The question was at which strain along [111] under uniaxial stress the mean nearest-neighbour distance of RuSi (P2_13) reached 2.385 Å, within 0.001 Å. It was answered with PBE calculations in Quantum ESPRESSO. Runs were available for -3, -1.5, 0, +1.5 and +3 %, and only for these.

A first run was made at +3 %. It gave 2.397 Å. The value so far was too high. Because stretching a crystal usually moves its atoms apart, the next run used 0 %, which gave 2.392 Å.

A straight line through the last two runs reached the target at about -4.2 %. The nearest available setting was -3 %, which gave 2.385 Å. The search ended here, since the result was within the tolerance.